Calculations with ABINIT at the PBEsol level are employed to determine the biaxial strain in the (001) plane at which the volume per atom of ScHf2Nb (Pmm2) equals 20.12 Å³ within 0.03 Å³. It should be kept in mind that the available settings are limited to -3, -2, -1 and 0 %.

The opening run is made at 0 % and returns 20.78 Å³.

The result so far was too high, and since stretching a crystal usually gives it more volume, the next run used −1 %, which gave 20.57 Å³.

The last two results, joined by a straight line, point to a setting of about −3.1 %. The nearest one, −3 %, gives 20.13 Å³.

With 20.13 Å³ at −3 %, the target of 20.12 Å³ is met after three runs.